Among films with (010) faces that contain tellurium: a crystal with a target surface energy

A surface energy of 0.392 J/m² is wanted, within 0.040 J/m². The candidates are 11 films with (010) faces that contain tellurium. Each is calculated in turn, with PET-MAD-S 1.6 in UPET 0.3.1. Earlier calculations give the following values of mean nearest-neighbour distance for the candidates.

| candidate | crystal structure | film | mean nearest-neighbour distance (Å) |
|---|---|---|---|
| K2SiPbTe4(010) | C2/m | 8.4 Å | 2.8591 |
| GeSnSb2Te5(010) | Cm | 12.4 Å | 2.8487 |
| Zn2Cd3TeSe4(010) | Cm | 4.3 Å | 2.4812 |
| Rb2NiTe2(010) | Immm | 16.3 Å | 2.9436 |
| FeTe2(010) | Pnnm | 9.2 Å | 2.4929 |
| SnPb2TeSe2(010) | Imm2 | 12.4 Å | 2.8632 |
| RuTeSe(010) | Pmn2_1 | 12.3 Å | 2.4908 |
| Pt6Te5S(010) | Cm | 5.8 Å | 2.5097 |
| Cd2HgTe2S(010) | Imm2 | 4.5 Å | 2.6242 |
| Ge2Sb2Te5(010) | Cm | 6.1 Å | 2.7580 |
| CoTe2(010) | Pnnm | 12.4 Å | 2.5165 |

For films with (010) faces that contain tellurium, earlier results indicate that a larger mean nearest-neighbour distance mostly goes with a lower surface energy. The candidates are chosen with this in mind.

For FeTe2(010), taken first, a surface energy of 0.832 J/m² is found.

This is too high. So a crystal with a larger mean nearest-neighbour distance is taken next: Ge2Sb2Te5(010), with 2.7580 Å. It gives 0.084 J/m².

A linear estimate points to a mean nearest-neighbour distance of about 2.6488 Å. Among the remaining crystals, Cd2HgTe2S(010) is closest (2.6242 Å). For it, 0.231 J/m² is found.

The value is too low. The next candidate, CoTe2(010), has a smaller mean nearest-neighbour distance (2.5165 Å). For it, 0.370 J/m² is obtained.

With this crystal, the search is complete after four runs.